The question is which of 12 films with (10-10) faces reaches an ionisation energy of 6.527 eV, to within 0.080 eV. Each candidate is calculated in turn using PBE0@PBE in GPAW. The crystal structures had been relaxed with PBE before these calculations. The table below lists the band gap of every candidate, taken from earlier calculations.

<table>
<tr><th>candidate</th><th>crystal structure</th><th>film</th><th>band gap (eV)</th></tr>
<tr><td>AlP(10-10)</td><td>wurtzite</td><td>10.1 Å</td><td>3.3</td></tr>
<tr><td>CdTe(10-10)</td><td>wurtzite</td><td>12.1 Å</td><td>2.5</td></tr>
<tr><td>MgZnSe2(10-10)</td><td>P6_3mc</td><td>3.6 Å</td><td>4.2</td></tr>
<tr><td>Cd3Te2Se(10-10)</td><td>–</td><td>12 Å, Se at the surface</td><td>2.4</td></tr>
<tr><td>MgCd2O3(10-10)</td><td>P-3m1</td><td>5.6 Å</td><td>2.6</td></tr>
<tr><td>Ca2PbF6(10-10)</td><td>P-3m1</td><td>13.9 Å</td><td>6.9</td></tr>
<tr><td>GaN(10-10)</td><td>wurtzite</td><td>11.2 Å</td><td>3.3</td></tr>
<tr><td>ZnTe(10-10)</td><td>wurtzite</td><td>7.5 Å</td><td>3.3</td></tr>
<tr><td>Zn3CdO4(10-10)</td><td>–</td><td>11 Å, Cd at the surface</td><td>2.6</td></tr>
<tr><td>Rb2SnF6(10-10)</td><td>P-3m1</td><td>21.4 Å</td><td>8.2</td></tr>
<tr><td>Cd3Te2S(10-10)</td><td>–</td><td>12 Å, S at the surface</td><td>2.3</td></tr>
<tr><td>NaSrP(10-10)</td><td>P-62m</td><td>20.0 Å</td><td>1.9</td></tr>
</table>

The choice was guided by earlier results for films with (10-10) faces, among which those with a larger band gap mostly also have a higher ionisation energy.

Starting with CdTe(10-10), the calculated ionisation energy is 6.137 eV. Too low, so a crystal with a larger band gap is tried: AlP(10-10), at 3.3 eV, which gives 6.529 eV. This is within the tolerance, and the search ended after two runs with this crystal.